**Finding the share of Mg replaced by Ca that gives MgHgO2 (R-3m) a chosen density**

Target: a density of 7.760 g/cm³ ± 0.070 g/cm³ for MgHgO2 (R-3m). Setting varied: share of Mg replaced by Ca. Method: revPBE0, run in the unnamed plane-wave code. Only the settings 0, 33.3, 66.7 and 100 % are available for runs.

The first run, at 66.7 %, gives 6.766 g/cm³.

This is too low, and one run does not show which way to go. A second run at 0 % gives 7.762 g/cm³.

The result is close enough to 7.760 g/cm³, and the search is complete after two runs.